A search was undertaken among 10 point defects in crystals that contain tin for a maximum gap near the Fermi level of 0.34 eV, within 0.08 eV. Candidates are treated individually, with r2SCAN in GPAW. Earlier calculations provide the change in volume per atom for every candidate, as set out in the following table.

```json
[
  {"candidate": "Si2GeSnO8", "crystal structure": "Cmm2", "defect": "12.5% H", "change in volume (%)": 4.835},
  {"candidate": "Si3SnO8", "crystal structure": "Cmmm", "defect": "Ge-doped, cell of 24 atoms", "change in volume (%)": 2.158},
  {"candidate": "ZrSn3S8", "crystal structure": "R-3m", "defect": "P-doped, cell of 24 atoms", "change in volume (%)": 1.280},
  {"candidate": "SnSiO4", "crystal structure": "P-42_1m", "defect": "Bi-doped, cell of 24 atoms", "change in volume (%)": 3.472},
  {"candidate": "Si5GeSn2", "crystal structure": "P-42m", "defect": "In-doped, cell of 32 atoms", "change in volume (%)": 1.365},
  {"candidate": "Si3Sn", "crystal structure": "P-4m2", "defect": "As-doped, cell of 32 atoms", "change in volume (%)": -1.694},
  {"candidate": "Zn2SiSnN4", "crystal structure": "Pc", "defect": "25% Al", "change in volume (%)": 0.731},
  {"candidate": "SiGe2Sn", "crystal structure": "P-4m2", "defect": "12.5% Ga", "change in volume (%)": -1.401},
  {"candidate": "Si5Sn", "crystal structure": "P3m1", "defect": "As-doped, cell of 24 atoms", "change in volume (%)": -2.505},
  {"candidate": "Rb2SnBr6", "crystal structure": "Fm-3m", "defect": "Pb-doped, cell of 36 atoms", "change in volume (%)": 0.811}
]
```

Earlier results for point defects in crystals that contain tin show that those with a larger change in volume per atom mostly have a larger maximum gap near the Fermi level, and this guides the choice of candidates. The first candidate is As-doped Si3Sn, whose maximum gap near the Fermi level comes out as 0.21 eV. Since the value falls short of the target, the next candidate was chosen with a larger change in volume per atom. This is SiGe2Sn with 12.5% Ga, at −1.401 %, and the result was 0.30 eV. This identifies the crystal sought, and no further candidates need to be examined.